Finding the biaxial strain in the (110) plane at which the strain normal to the plane of TiN (rock salt) is -0.538 %, within 0.100 %, took several PBEsol calculations in Quantum ESPRESSO, which I describe below. I should add that I can only run the calculations at -2, -1, +1 and +2 % and at nothing in between.

The first setting was -1 %, with a result of 0.651 %. The value so far was too high, and since a crystal that is stretched in a plane usually gets thinner across it, the next setting had to lie on the side that corrects this. I chose +1 %, which gave -0.604 %. Since this lies within the tolerance, the search was complete after two runs.